## Screening crystals of space group Cm for one particular effective electron mass

The task is to find, among 11 crystals of space group Cm, one with an effective electron mass of 0.323 mₑ, give or take 0.010 mₑ. Each candidate is calculated in turn with PBEsol in GPAW. The atomic positions and cells come from an earlier relaxation with r2SCAN.

For each candidate, the band gap comes from earlier calculations. They are listed below.

| candidate | band gap (eV) |
|---|---|
| CaMg2CdS4 | 2.355 |
| Mg3Be2CdTe6 | 1.911 |
| Al2In4As3P3 | 0.595 |
| B4AsP3 | 1.035 |
| MgCu2SiSe3S | 0.866 |
| Zn3CdHg2S6 | 0.597 |
| Zn3CdTeSe2S | 0.778 |
| PbSb2S3O3 | 1.744 |
| MgPb4Se2S3 | 0.608 |
| Zn3Cd5Se4S4 | 0.659 |
| Mg5PbTeSe4S | 1.486 |

The choice of candidates draws on a trend seen in crystals of space group Cm. There, a larger band gap mostly goes with a larger effective electron mass.

We start with Zn3CdTeSe2S. The calculation gives 0.088 mₑ. That is too low, so the next candidate should have a larger band gap. The choice is Mg5PbTeSe4S, whose band gap is 1.486 eV. It gives 0.395 mₑ. That is too high, so the next candidate should have a smaller band gap. The choice is B4AsP3, whose band gap is 1.035 eV. It gives 0.329 mₑ. That result is close enough to the target of 0.323 mₑ. The search ends with this crystal.